This record follows a search for the strain along [100] under uniaxial stress that brings the uniaxial stress of Al2CoRh (P4/mmm) to -2.199 GPa, within 0.400 GPa. All runs used PBE in VASP. Keep in mind that runs exist for -1.5, -0.75, +0.75 and +1.5 % only.

The search begins with a run at +1.5 %. The result is 3.999 GPa. At this point the result is too high. It is known that more stretching needs more tensile stress. The search therefore continues with +0.75 %, and the value becomes 2.017 GPa. A linear estimate from the last two runs puts the target near -0.85 %. We use the closest available setting, -0.75 %, and get -2.035 GPa. With this result the target of -2.199 GPa is met, and the search ends.